# Picking out one of the crystals that contain oxygen by its density

Among 11 crystals that contain oxygen, I looked for one with a density of 4.36 g/cm³ (within 0.10 g/cm³), calculating the candidates one after another with PW91 in GPAW 26.7.0.

Below are the candidates together with their mean atomic mass, which is known already.

<table>
<tr><th>candidate</th><th>structure</th><th>mean atomic mass (u)</th></tr>
<tr><td>YAlO3</td><td>P3m1</td><td>32.78</td></tr>
<tr><td>LiNiBrO6</td><td>P312</td><td>26.84</td></tr>
<tr><td>MgZn2CdO4</td><td>Pm</td><td>41.43</td></tr>
<tr><td>ScGaIn2O6</td><td>R3</td><td>44.03</td></tr>
<tr><td>SnSiO4</td><td>F-43m</td><td>35.13</td></tr>
<tr><td>YAlO3</td><td>R-3c</td><td>32.78</td></tr>
<tr><td>BaTiO3</td><td>P4mm</td><td>46.64</td></tr>
<tr><td>CuScO2</td><td>P-6m2</td><td>35.12</td></tr>
<tr><td>AlInCu2O4</td><td>P-3m1</td><td>41.61</td></tr>
<tr><td>CdAl2O4</td><td>spinel</td><td>32.91</td></tr>
<tr><td>TiSiO4</td><td>I-4</td><td>23.32</td></tr>
</table>

Among crystals that contain oxygen, earlier results indicate that a higher mean atomic mass usually goes with a higher density. That trend is used to guide the search.

BaTiO3 was calculated first and gives a density of 5.79 g/cm³. The result is too high, so a crystal whose mean atomic mass is lower comes next. That is MgZn2CdO4 (41.43 u), which gives 5.20 g/cm³. The last two results, joined by a straight line, suggest a mean atomic mass of about 34.01 u. That makes CdAl2O4 the next choice, with 32.91 u, and it returns 5.05 g/cm³. That is too high, so the next candidate should have a mean atomic mass that is lower: YAlO3 (P3m1), with 32.78 u. It gives 4.34 g/cm³. This is the crystal we were looking for, so the search stops here.